Among 10 crystals of space group P4/mmm, I looked for one with a density of 8.001 g/cm³, within 0.400 g/cm³, calculating the density with AM05 in VASP for one candidate at a time.

Each candidate's mean atomic mass, known in advance, is given below:

```
candidate   mean atomic mass (u)
K2LiFeH6                   14.70
Al3Ni2Ru                   49.90
ZnNiRu2                    81.55
HfWN2                      97.59
TaNb                      136.93
LiZr2PO6                   31.64
AlCu2W                     84.48
MnFe2CoPt2                102.62
FeRuSi4                    44.88
In2Pd                     112.02
```

Among crystals of space group P4/mmm, a higher mean atomic mass has mostly gone together with a higher density in earlier results, and this guided the search.

Starting with K2LiFeH6, I obtained a density of 2.146 g/cm³. As the value was too low, I moved to ZnNiRu2, whose mean atomic mass of 81.55 u is higher. It gave 10.792 g/cm³. Joining the last two results by a straight line suggests a mean atomic mass of about 59.97 u. I took Al3Ni2Ru (49.90 u), the nearest of those left, and obtained 6.758 g/cm³. I regret that the search ended without finding a crystal that meets the requirement. By the rule that guided it and by the results obtained, the mean atomic mass of the wanted crystal should fall between 49.90 u and 81.55 u. No untried candidate lies in that interval. Of all the crystals computed, Al3Ni2Ru came closest, with 6.758 g/cm³.